At what biaxial strain in the (010) plane does the band gap of GeSnN2 (Ima2) reach 0.72 eV, to within 0.01 eV? We answer this with calculations using PBE in GPAW 26.7.0 with local orbitals. Only the settings -3, -1.5, 0, +1.5 and +3 % are open to calculation, and no values in between can be tried.

Starting at 0 %, we find 0.77 eV.

Too high, then. One point says nothing about direction, so we add a run at +1.5 % and obtain 0.79 eV.

By a straight-line estimate from the two latest runs, we need about -3.8 %. The closest setting is -3 %, which gives 0.65 eV.

With the target between the values at -3 % and 0 %, the next setting is -1.5 %. There we find 0.72 eV.

This is within the tolerance, and the search ends here after four runs.